### Finding the biaxial strain in the (100) plane at which Mg2CdO3 (C2/m) reaches a chosen density

For Mg2CdO3 (C2/m), the question is what biaxial strain in the (100) plane gives a density of 5.691 g/cm³, within 0.010 g/cm³. Runs at different settings were calculated in SIESTA with LDA. No settings other than -1.5, -0.75, 0, +0.75 and +1.5 % can be used in the calculations.

Starting at 0 %, the calculated value is 5.576 g/cm³. The current result is too low. From physics it is known that stretching a crystal usually lowers its density. Following this, the next run used -0.75 % and gave 5.630 g/cm³. A straight line through the last two runs reaches the target at about -1.60 %. The nearest setting available is -1.5 %, which gives 5.684 g/cm³. The result is within the tolerance, so the search is complete after three runs.